# In search of the right biaxial strain in the (001) plane: the minimum direct gap of SiGeO4 (P2/c)

At which biaxial strain in the (001) plane does the minimum direct gap of SiGeO4 (P2/c) come to 2.894 eV, within 0.020 eV? I tried to answer this with PBE calculations in GPAW. Only the following settings could be computed: -1, 0, +1 and +2 %.

I began with -1 %, which gives 3.039 eV.
At the edge of the available range, the first setting gives a value above the target. The search is thus restricted to one side. Setting 0 % is tried next and yields 2.888 eV.
That result lies within the tolerance, so two runs were all it took.